**Crystals of three elements: a search on minimum direct gap**

Target: a minimum direct gap of 2.2 eV, within 0.1 eV. The candidates are 9 crystals of three elements. We run PBE calculations in GPAW 26.7.0, one crystal after another. The geometries come from an earlier relaxation with r2SCAN. Each candidate comes with a known mean atomic mass, shown here.

```
candidate         structure  mean atomic mass (u)
Al2SiO5                 P-1                  20.3
Ga2AsP                   Cm                  61.3
ZrHf3O8                P2/m                  62.9
Mg2SO                P4/mmm                  24.2
BaTiO3                 P4mm                  46.6
LiAsSe2                  Cc                  60.0
MgCd2S3              Cmc2_1                  57.6
Bi3AsSe3                R3m                 134.1
CsSnBr3    cubic perovskite                  98.3
```

Among crystals of three elements, a higher mean atomic mass mostly goes with a smaller minimum direct gap. This comes from earlier results. It helps us pick the next candidate. Candidate 1 is LiAsSe2. It gives 0.8 eV. Below target. The next choice is Mg2SO, with a lower mean atomic mass of 24.2 u. Its result is 3.2 eV. From a linear estimate, the target sits at a mean atomic mass of about 39.1 u. BaTiO3 (46.6 u) is the closest candidate left. We get 2.2 eV. The result is close enough to the target. So this crystal is the one we wanted.